The band gap of CeO2 (fluorite) as a function of volume per atom

For CeO2 (fluorite) I wanted the volume per atom at which the band gap reaches 2.04 eV, within 0.01 eV. I searched for it with PBEsol+D3(BJ) calculations in VASP. Runs can be done at 12.378, 12.636, 12.809, 12.894, 13.152 and 13.193 Å³ and at no other setting.

The first run, at 13.193 Å³, gave 1.95 eV. Starting from the extreme setting gave a result below the target, so there was only one direction left to go. I moved to 13.152 Å³, and the result was 1.96 eV. A straight line through the last two runs reaches the target at about 12.824 Å³. The nearest setting available is 12.809 Å³, and it gave 2.04 eV. Since this lies within the tolerance, no further runs were needed. The search took three runs in total.

The table below lists every run described above, in the order in which I made them.

```
volume per atom (Å³)  band gap (eV)
13.193                         1.95
13.152                         1.96
12.809                         2.04
```